## Finding the shear strain between [0001] and [1-100] that gives NbCoSi (P-62m) a chosen mean nearest-neighbour distance

The question was at which shear strain between [0001] and [1-100] the mean nearest-neighbour distance of NbCoSi (P-62m) reached 2.4278 Å, within 0.0008 Å. We answered it with r2SCAN calculations in VASP. The answer had to come from runs at 0, +1.12, +2.25 and +3.38 %. Those were the only settings allowed.

The first run was at +1.12 %. It gave 2.4303 Å.

The value lay above the target. One run could not tell us which way to move. At +2.25 %, we got 2.4262 Å.

No setting met the tolerance. The target of 2.4278 Å lay between the results of two neighbouring settings, +1.12 % and +2.25 %. Of the two, +2.25 % came closer, with 2.4262 Å. Joining the two results by a straight line gave about +1.8 % for the target.